# Exercise: the Young's modulus of MgB2 (P6/mmm) as a function of the share of Mg replaced by Ti

For MgB2 (P6/mmm), we look for the share of Mg replaced by Ti at which the Young's modulus comes to 446.47 GPa, allowing a deviation of 20.00 GPa. Each run uses PBEsol in Quantum ESPRESSO. Calculations are available only at the following settings: 0, 25, 50, 75 and 100 %.

Starting at 25 %, the calculation yields 351.79 GPa.

One run cannot show whether to increase or decrease the setting, and the value is too low. At 0 % we obtain 293.14 GPa.

The linear estimate from the last two runs is about 65 %. Taking the nearest setting, 75 %, we find 527.69 GPa.

From a linear estimate based on the last two results, the target lies near 49 %. At 50 %, the closest setting, the result is 437.91 GPa.

This is within the tolerance, so the search ends.